**Finding the share of Ta replaced by Ag at which Ta (bcc) has the wanted density**

Using EAM in LAMMPS, we search for the share of Ta replaced by Ag that brings the density of Ta (bcc) to 16.8 g/cm³, accepting any result within 0.3 g/cm³. Only the settings 0, 12.5, 50, 75 and 100 % are available for runs.

At 12.5 %, the starting point, the result is 15.7 g/cm³. That is too low, and one run does not tell us which way to go, so we made a second run at 75 %. It gives 11.8 g/cm³. The direction was wrong. On the other side, at 0 %, the result is 16.7 g/cm³. That meets the target of 16.8 g/cm³ within the tolerance, which ends the search after three runs.